## In search of the right biaxial strain in the (10-10) plane: the minimum optical phonon frequency of NaNbS2 (P6_3/mmc)

Calculations with PET-MAD-S 1.6, performed in UPET, are used to locate the biaxial strain in the (10-10) plane at which NaNbS2 (P6_3/mmc) has a minimum optical phonon frequency of 60 cm⁻¹, within 1 cm⁻¹. Within this study, a crystal can be computed at -3.6, -2.4, -1.2 and 0 % only.

An initial run is made at 0 %, and it gives 56 cm⁻¹. The search began at the very edge of the available settings, and that first result fell short. The next step was therefore -1.2 %, and it produced 57 cm⁻¹. The last step went the right way but not far enough, so the next run is at -3.6 %, further on. It gives 66 cm⁻¹. On a linear estimate from the last two runs, the target lies near -2.0 %. The nearest setting on offer is -2.4 %, with a result of 61 cm⁻¹. With this result inside the tolerance, the search is complete after four runs.